**Crystals of space group P2/m: a search by transverse speed of sound**

Our task is to find, among 13 crystals of space group P2/m, a crystal whose transverse speed of sound is 3.15 km/s, within 0.10 km/s. We use MACE-MPA-0 in MACE 0.3.16 and calculate one candidate after another. From earlier calculations we already know the mean nearest-neighbour distance of each candidate. Here they are:

| candidate | mean nearest-neighbour distance (Å) |
|---|---|
| ZrHfTi2N4 | 2.165 |
| Hf2TiCrN4 | 2.164 |
| Y2Sc2AlInN6 | 2.270 |
| SiGeSn2O8 | 1.900 |
| Al2CuPt | 2.611 |
| Ba4SnPbO8 | 2.330 |
| ZnSnPb2Te4 | 3.087 |
| Ni3Cu2Ag3Sn4 | 2.601 |
| Li5PCl2 | 2.457 |
| TiCr2MoN4 | 2.064 |
| Ru5Si3Ge2 | 2.545 |
| Sn4Te2SeS | 3.034 |
| TiTa2NbN4 | 2.165 |

Earlier results tell us something useful about crystals of space group P2/m: when the mean nearest-neighbour distance is larger, the transverse speed of sound is mostly lower. This guides which candidate we pick. First we calculate Ba4SnPbO8 and get a transverse speed of sound of 2.27 km/s. We are below the target, which points to a smaller mean nearest-neighbour distance. The next candidate is TiCr2MoN4, with a mean nearest-neighbour distance of 2.064 Å, and it gives 3.37 km/s. If we draw a straight line through the last two results, the target falls at a mean nearest-neighbour distance of about 2.117 Å. The closest remaining candidate is Hf2TiCrN4 (2.164 Å), which gives 3.16 km/s. We have found our crystal, so the search is finished.